Exercise: at which biaxial strain in the (001) plane does the density of GaInO3 (C2/m) reach 5.94 g/cm³, within 0.01 g/cm³? We answer this with PET-OMat-S calculations in UPET 0.3.1. Consider only -0.8, 0, +0.8 and +1.6 %, since runs at any other setting are not possible here.

A first calculation at 0 % gives 6.00 g/cm³.

The current result is too high. It is known that stretching a crystal usually lowers its density. The search therefore moves to +1.6 %, which gives 5.88 g/cm³.

The line through the two most recent results meets the target at roughly +0.80 %. Rounded to an available setting, this is +0.8 %, giving 5.94 g/cm³.

The value is accepted. In total, three runs were made.